Calculations with MACE-MPA-0 in MACE 0.3.16, made one candidate at a time, are used to find which of 14 crystals that contain aluminium reaches an estimated Vickers hardness of 7.17 GPa, within 0.10 GPa.

The formation energy of every candidate is known from earlier calculations and is listed here.

| candidate | structure | formation energy (eV/atom) |
|---|---|---|
| Al2GaIn2P5 | Cm | -0.41 |
| AlGa2As2N | P3m1 | -0.31 |
| Al2BN3 | P3m1 | -1.07 |
| Al2In2SbAs2P | Pmm2 | -0.30 |
| AlGa2InSb3P | Pm | -0.17 |
| Al2Ga2SbP3 | Pm | -0.42 |
| AlGa2Sb2As | Imm2 | -0.22 |
| Al2In4B2SbAs7 | Amm2 | -0.05 |
| Al3GaInAs3P2 | Cm | -0.44 |
| Al3P2N | Pm | -0.74 |
| AlGa2As2P | Pm | -0.43 |
| AlGaBP3 | P3m1 | -0.21 |
| Al4GaAsP4 | Cm | -0.57 |
| AlGa6Sb7 | Imm2 | -0.16 |

For crystals that contain aluminium, past results indicate that the formation energy and the estimated Vickers hardness tend to move in opposite directions. A higher formation energy therefore points to a lower estimated Vickers hardness, which informs the next choice. The search opens with AlGaBP3, and the result is 5.74 GPa. That is too low, so the next candidate should have a lower formation energy: AlGa2As2N, with -0.31 eV/atom. It gives 5.01 GPa. AlGa2As2N goes the wrong way, which shows that the formation energy alone does not decide the outcome. The search continues. To bring the value up, the next choice has a lower formation energy: Al4GaAsP4, at -0.57 eV/atom, giving 6.48 GPa. A straight line through the last two points suggests a formation energy near -0.69 eV/atom. Of those left, Al3P2N (-0.74 eV/atom) comes closest, and yields 7.12 GPa. This crystal is the one the search set out to find.